This record addresses the following question: at which strain along [110] under uniaxial stress does the maximum zone-centre phonon frequency without LO shift of AlCo (CsCl type) reach 346.3 cm⁻¹, within 0.5 cm⁻¹? The answer is determined by calculations with PBEsol in the unnamed plane-wave code. The search is restricted to the computed settings, namely 0, +0.75, +1.5 and +2.25 %.

The search begins at 0 %, where the result is 340.0 cm⁻¹. A value that is too low at the outermost setting leaves only one direction open. This was the outcome of the first run, and the search continued with +1.5 %, which gave 346.5 cm⁻¹. The search therefore ends, having required two runs in total. For reference, interpolation between the runs gives about +1.454 % for exactly 346.3 cm⁻¹.